For Al2GaAs3 (P3m1), the biaxial strain in the (0001) plane is varied until the density comes to 4.227 g/cm³ within 0.020 g/cm³. Runs use VASP with PBE. The available settings are -2.4, -1.2, 0, +1.2 and +2.4 %. Runs at other settings are not possible.

The first run, at +1.2 %, gives 4.008 g/cm³. The current value is too low. Since stretching a crystal usually lowers its density, the next run uses -1.2 %, which gives 4.159 g/cm³. A straight line through the last two runs reaches the target at about -2.3 %. The nearest available setting, -2.4 %, gives 4.236 g/cm³. With this result inside the tolerance, the search for 4.227 g/cm³ is complete.